Among 11 aluminium vacancies, a crystal with a defect formation energy of 5.9 eV ± 0.2 eV is sought. Candidates are calculated one after another using MACE at the MACE-MPA-0 level. For each candidate, the outward shift of the neighbours has been obtained in earlier calculations. These values are listed here.

| candidate | crystal structure | defect | mean outward shift of neighbours (Å) |
|---|---|---|---|
| Sc2AlGaN4 | I-4 | Al vacancy, cell of 31 atoms | 0.32 |
| Al2CdS4 | I-4 | Al vacancy (site 2 of 2), cell of 34 atoms | −0.01 |
| YScAl2N4 | R-3m | Al vacancy, cell of 31 atoms | 0.14 |
| ZnAl4CdO8 | Cm | Al vacancy (site 2 of 4), cell of 27 atoms | 0.25 |
| Lu2Al3Fe | R-3m | Al vacancy, cell of 23 atoms | 0.02 |
| AlInAs2 | P-4m2 | Al vacancy, −2.4% biaxial strain in the (001) plane, cell of 31 atoms | −0.23 |
| Ti2NbAl5 | Pmm2 | Al vacancy (site 5 of 5), −3% biaxial strain in the (100) plane, cell of 31 atoms | −0.02 |
| AlIn2As3 | I-4m2 | Al vacancy, cell of 29 atoms | −0.14 |
| Al2Ga2Sb2AsP | Pm | Al vacancy (next to 1 As and 3 Sb), cell of 31 atoms | −0.38 |
| Hf6Al2CN | C2/m | Al vacancy, cell of 29 atoms | −0.03 |
| Al2NiRu | P4/mmm | Al vacancy, cell of 31 atoms | −0.02 |

Earlier results for aluminium vacancies show that those with a larger outward shift of the neighbours mostly have a higher defect formation energy. This is used to guide the choice of candidates.

A first calculation for the Al vacancy in Sc2AlGaN4 gave a defect formation energy of 7.8 eV.

To bring the value down, the search moved to a smaller outward shift of the neighbours: the Al vacancy in YScAl2N4, with 0.14 Å, gave 6.0 eV.

With this result inside the tolerance, the search among the crystals was concluded after two runs.